The question is at which biaxial strain in the (0001) plane the strain normal to the plane of InP (wurtzite) reaches -1.2 %, within 0.1 %. It is answered by GFN1-xTB calculations in tblite 0.8.0. The runs are restricted to -2, -1, +1 and +2 %.

The search is started at -2 %, where 1.4 % results.
Because a crystal that is stretched in a plane usually gets thinner across it, a value that is too high indicates on which side the next setting should lie. The setting +1 % was taken and yielded -0.7 %.
Linear estimation from the last two runs points to about +1.7 %, so +2 % is used as the nearest setting. This yields -1.3 %.
With this, the target of -1.2 % is met within the tolerance, and the search is ended.